This section looks for a crystal among 11 crystals that contain titanium whose formation energy is −3.38 eV/atom, within 0.10 eV/atom. Candidates are calculated one after another with r2SCAN+D3(BJ) in the unnamed code.

Listed below is the mean nearest-neighbour distance of the candidates, as found in earlier calculations.

| candidate | structure | mean nearest-neighbour distance (Å) |
|---|---|---|
| HfTi3O8 | Immm | 1.96 |
| TiMoTe2Se2 | P3m1 | 2.61 |
| TiAl5 | R32 | 2.74 |
| Ti4Al5Ag | P4/mmm | 2.80 |
| Zr3TiSe8 | Pmm2 | 2.56 |
| TiSn2Se2S4 | C2/m | 2.53 |
| LiLaTi2O6 | P4/mmm | 2.07 |
| TiTaSe4 | P-6m2 | 2.58 |
| HfTiV2Si8 | Cm | 2.47 |
| Ti3CN2 | P-3m1 | 2.11 |
| TiNbAsC | P4/mmm | 2.39 |

Within crystals that contain titanium, earlier results point to a higher formation energy for those with a larger mean nearest-neighbour distance, in most cases. This serves as a guide in the search.

First in line is TiTaSe4, with a formation energy of −1.05 eV/atom.

Since the value is above the target, a candidate with a smaller mean nearest-neighbour distance is chosen: LiLaTi2O6, at 2.07 Å. Its result is −3.32 eV/atom.

The search ends here, since this crystal meets the target of −3.38 eV/atom.